Target for this search: a density of 5.54 g/cm³, within 0.20 g/cm³, among 16 crystals of space group Cm. Candidates are calculated in turn with vdW-DF-C09 in SIESTA. The mean atomic mass is already known for each candidate and is listed below.

```
candidate	mean atomic mass (u)
MgZn2O3	33.84
BaMnAsCl	75.66
MgZnCd2Se4	78.80
MgZnCd2S4	55.34
Al2In3N5	46.85
Ni3Sn3Sb	93.42
HfAlGaMoO8	41.59
ScGa5N6	39.80
MgZnCd2Te4	103.11
ZnCdTe2	108.25
Ca3NbVO8	30.16
Ge2Sn2C	78.94
Al4BP5	27.36
Ta3AlCo6Ir2	108.99
Sb4Te5Se	120.40
Al2GaB3N6	20.01
```

For crystals of space group Cm, earlier results indicate that density is mostly higher where mean atomic mass is higher. The search uses this to pick candidates.

The first candidate is ZnCdTe2, with a density of 5.83 g/cm³. Since the result is above the target, Ni3Sn3Sb is chosen next for its lower mean atomic mass of 93.42 u. Its result is 8.64 g/cm³. Contrary to the rule of thumb, the value for Ni3Sn3Sb lies further off, so mean atomic mass does not settle everything. The search goes on from here. Since the result is above the target, Al2In3N5 is chosen next for its lower mean atomic mass of 46.85 u. Its result is 5.76 g/cm³. Joining the last two results by a straight line gives a mean atomic mass of about 43.29 u. HfAlGaMoO8, with 41.59 u, is nearest among those left and yields 5.56 g/cm³. Being within the tolerance, this crystal concludes the search.